The question is which of 12 crystals that contain tungsten reaches a minimum direct gap of 2.2 eV within 0.1 eV. Calculations with HSEsol in the unnamed code address one candidate at a time. Structures: relaxed with rVV10 prior to these calculations. Known mean atomic mass for all candidates:

| candidate | structure | mean atomic mass (u) |
|---|---|---|
| WSe2 | R3m | 114 |
| WTe2 | R3m | 146 |
| WMoTe4 | P-6m2 | 132 |
| WMoO6 | P2_1/m | 47 |
| WMo3O12 | Pm | 41 |
| WMo3Te8 | P-6m2 | 124 |
| WO2 | R3m | 72 |
| WMo3S8 | P-6m2 | 61 |
| WMo3Se8 | P-6m2 | 92 |
| W2TeSe3 | C2/m | 122 |
| WS2 | R3m | 83 |
| WMoTe3S | P3m1 | 116 |

The choice relies on earlier results for crystals that contain tungsten: where the mean atomic mass is higher, the minimum direct gap is mostly smaller.

Candidate 1, WMo3Te8: minimum direct gap 1.3 eV. Below target. WS2, whose mean atomic mass is lower at 83 u, gives 2.2 eV. This crystal is the one sought. Search complete.